At which biaxial strain in the (0001) plane does TiMo3N4 (P-3m1) reach a volume per atom of 9.69 Å³, within 0.03 Å³? We determine this by LDA calculations with GPAW. The runs can only be carried out at the following settings: -2, -1, 0, +1 and +2 %.

The first run, at −2 %, gives 9.21 Å³. Known from physics: stretching a crystal usually gives it more volume. With the current value too low, the search moves to 0 % and obtains 9.49 Å³. From a linear estimate through the two most recent runs, the target should lie at about +1.4 %. The next run is at +1 %, the nearest available setting, and gives 9.63 Å³. The last step went the right way but not far enough. We go further, to +2 %, and obtain 9.77 Å³. Since +1 % and +2 % are adjacent settings and their results lie on opposite sides of the target of 9.69 Å³, the search cannot go further. Neither is close enough. Of the two, +1 % comes nearer, giving 9.63 Å³. Drawing a straight line between the two results, the target would lie at about +1.4 %.